Task: among 10 crystals of space group Cm, locate one whose mean nearest-neighbour distance lies within 0.010 Å of 2.557 Å. Each candidate gets its own rev-vdW-DF2 calculation in VASP.

Known beforehand for all candidates, the mean atomic mass is:

| candidate | mean atomic mass (u) |
|---|---|
| Zn3GeO4 | 42 |
| NbMo3Te6Se2 | 109 |
| TiMoSnTe6 | 114 |
| Al2GaSb3As4P2 | 71 |
| Mo4Te7Se | 113 |
| W3Si5Ge | 85 |
| TaWMo2S8 | 68 |
| Ge8TeSe3S4 | 67 |
| W2Sn2Se3S5 | 84 |
| InSb3Te6 | 125 |

For crystals of space group Cm, earlier results link a higher mean atomic mass to a larger mean nearest-neighbour distance in most cases. That guides which candidate comes next. We begin the search at Mo4Te7Se, which yields 2.684 Å. We need a lower value and turn to NbMo3Te6Se2, with a lower mean atomic mass of 109 u. It returns 2.650 Å. Since the value is too high, we try W3Si5Ge, which has a lower mean atomic mass (85 u). Result: 2.612 Å. From the last two results, a straight line places the target at a mean atomic mass of about 50 u. Zn3GeO4, with 42 u, lies closest and yields 1.942 Å. We fit a straight line to the last two results and find a mean atomic mass of about 81 u. Among the rest, W2Sn2Se3S5 (84 u) is nearest. It gives 2.476 Å. The search ends with no match after five runs. Judging by the results and the guiding rule, the wanted mean atomic mass lies between 84 u and 85 u, but the untried candidates offer nothing there. The best result remains 2.612 Å for W3Si5Ge.